Finding the strain along [1-100] under uniaxial stress that gives Ti3Co3Si2Ge (P-6) a target density of states near the Fermi level

The question here is at which strain along [1-100] under uniaxial stress the density of states near the Fermi level of Ti3Co3Si2Ge (P-6) reaches 0.70 states/eV per atom, within 0.01 states/eV per atom, and we answer it with PBE calculations in GPAW. The crystal structures used here had been relaxed beforehand with LDA. Because runs can only be done at -2.4, -1.2, 0, +1.2 and +2.4 %, the question has to be settled at one of these settings.

The search begins at 0 %, where the value is 0.74 states/eV per atom.

Because the result is too high and the trend is not yet known, a second calculation follows at +2.4 %, with 0.82 states/eV per atom.

The linear estimate from the last two runs is about -1.2 %. The closest setting we can use is -1.2 %, which yields 0.70 states/eV per atom.

This meets the tolerance, and the search is finished.